Among 12 crystals of space group Pmn2_1, the task is to identify a crystal whose mean nearest-neighbour distance equals 2.32 Å within 0.04 Å. Each candidate in turn is calculated with SevenNet-l3i5 in SevenNet. The following table gives the mean atomic mass of each candidate, which is known beforehand.

```
candidate  mean atomic mass (u)
LaTaO4                     64.0
NiCuAgSn                   87.2
CdCu2SiS4                  49.5
CoSbS                      70.9
TiMoSi2                    50.0
HgSO4                      49.4
ZrGeO4                     38.0
Zn3WN4                     54.5
ScHfSiGe                   81.0
CuSO4                      26.6
ScTaO4                     48.3
YTaO4                      55.6
```

For crystals of space group Pmn2_1, it is known from earlier results that the mean atomic mass and the mean nearest-neighbour distance mostly rise together: those with a higher mean atomic mass tend to have a larger mean nearest-neighbour distance. This served as a guide in choosing.

1. The first calculation is made for ZrGeO4 and gives 1.97 Å.
2. As this is below the target, the next candidate is Zn3WN4, whose mean atomic mass of 54.5 u is higher. Its calculation yields 1.95 Å.
3. With Zn3WN4, the result moved in the direction opposite to the one suggested by the mean atomic mass. The rule of thumb is thus only approximate, and the search proceeds. With the result too low, LaTaO4 is chosen next for its higher mean atomic mass of 64.0 u. It gives 1.98 Å.
4. With the result too low, ScHfSiGe is chosen next for its higher mean atomic mass of 81.0 u. It gives 2.65 Å.
5. A linear estimate from the two most recent results places the target near a mean atomic mass of 72.6 u. Among the crystals left, CoSbS, with 70.9 u, is closest and yields 2.35 Å.

This value meets the target within the tolerance, so this crystal is the one being looked for.